**Search among crystals that contain oxygen for a given electronic permittivity**

Among 16 crystals that contain oxygen, one with an electronic permittivity of 3.316, within 0.100, was sought by calculating candidates in sequence with VASP and LDA. The band gap of each candidate is known from earlier calculations and is listed in the following table.

```
candidate    structure  band gap (eV)
Ba2CaWO6          I4/m          2.891
MgZnSi2O6           R3          4.837
BaSrZrTiO6       F-43m          2.363
SnPbO3            P4mm          1.436
Li2MoSnO6          R-3          2.440
Mg6ZnCdO8         Cmmm          1.956
Ba4Zr3HfO12      Im-3m          3.188
TiSnO4          I4_1md          1.611
SnSiO3            Amm2          0.849
HfO2            P2_1/c          3.926
HfTiPb2O6         I4/m          2.032
MgZnO2          P4/mmm          1.759
MgZnO2            Cmmm          2.053
SnO2            P3_221          1.410
Li3ClO           Pm-3m          4.694
NaAlO2            R-3m          5.234
```

For crystals that contain oxygen, earlier results indicate that the electronic permittivity is mostly lower where the band gap is larger. I chose the candidates accordingly. I began with Ba2CaWO6, which gave 4.625. With the result too high, a larger band gap was called for, and Li3ClO (4.694 eV) came next, giving 3.302. The calculation for Li3ClO gave 3.302, which meets the target of 3.316.